We searched among 10 crystals of two elements for one with a bulk modulus of 95.55 GPa, within 2.00 GPa, calculating the bulk modulus of one candidate at a time with PBE+U in VASP 6.6.1. Each candidate's volume per atom had been calculated earlier. The values were as follows.

| candidate | volume per atom (Å³) |
|---|---|
| MgSe (zinc blende) | 26.90 |
| ZnSe (zinc blende) | 23.16 |
| Cu2O (Pn-3m) | 13.09 |
| CuCl (zinc blende) | 20.30 |
| CdSe (zinc blende) | 29.82 |
| HgSe (zinc blende) | 30.83 |
| CuBr (zinc blende) | 23.89 |
| CuI (zinc blende) | 28.83 |
| Cu2S (Pn-3m) | 20.42 |
| WO3 (Cmcm) | 14.37 |

For crystals of two elements, earlier results indicated that a larger volume per atom mostly went with a lower bulk modulus. We used this to choose among the candidates.

We began with Cu2S and obtained 54.88 GPa. The last value fell short of the target, so Cu2O, with its smaller volume per atom of 13.09 Å³, was calculated next, giving 96.90 GPa. With the value inside the tolerance around the target of 95.55 GPa, this crystal was the answer, found after two runs.